For Ti5C2N3 (R-3m), we look for the biaxial strain in the (0001) plane that brings the mean nearest-neighbour distance to 2.120 Å, allowing a tolerance of 0.002 Å. Each run is a MACE-MPA-0 calculation in MACE 0.3.16. Keep in mind that runs are possible at -3, -2, -1 and 0 % and at no other settings.

The first run, at 0 %, gives 2.126 Å.

We know that stretching a crystal usually moves its atoms apart. With the current value too high, this points to -1 % as the next setting, and the run there gives 2.116 Å.

At this point the search stops. The results for -1 % and 0 %, two adjacent settings, enclose the target of 2.120 Å, but neither is within the tolerance, and no setting lies between them. Of the two, -1 % comes closest with 2.116 Å. Interpolating linearly, one would expect the target near -0.6 %.